**The strain along [001] under uniaxial stress needed for a target density in SrTi2PbO6 (P4/mmm)**

This search looks for the strain along [001] under uniaxial stress at which the density of SrTi2PbO6 (P4/mmm) hits 6.785 g/cm³ to within 0.005 g/cm³, using PET-MAD-S 1.6 as implemented in UPET. Calculations can be done at -3, -2, -1 and 0 %, and at no other setting.

Our first setting is 0 %. It gives 6.721 g/cm³. The current result is too low. It helps to recall that stretching a crystal usually lowers its density. Following that, we moved to -1 %, with a result of 6.754 g/cm³. A linear estimate from the last two runs points to about -1.9 %. We run at the closest available setting, -2 %, and get 6.786 g/cm³. This is close enough to the target of 6.785 g/cm³, and the search stops after three runs.